**Strain along [110] under uniaxial stress as a handle on the band gap of ZnSe (zinc blende)**

The goal is to find the strain along [110] under uniaxial stress at which the band gap for ZnSe (zinc blende) comes to 1.14 eV, within 0.01 eV. I ran PBEsol calculations in the unnamed plane-wave code at several settings. We can only run at 0, +0.75, +1.5 and +2.25 %, which means the closest match among those is the best we can report.

The first run, at 0 %, gives 1.24 eV. That first value was too high, and because it came from the setting at the edge of the range, there's just one direction left to try. +0.75 % came next and gave 1.21 eV. Drawing a straight line through the last two results puts the target at roughly +2.50 %. The closest available setting, +2.25 %, gives 1.14 eV. Good enough, as it's inside the tolerance, and the search ends there.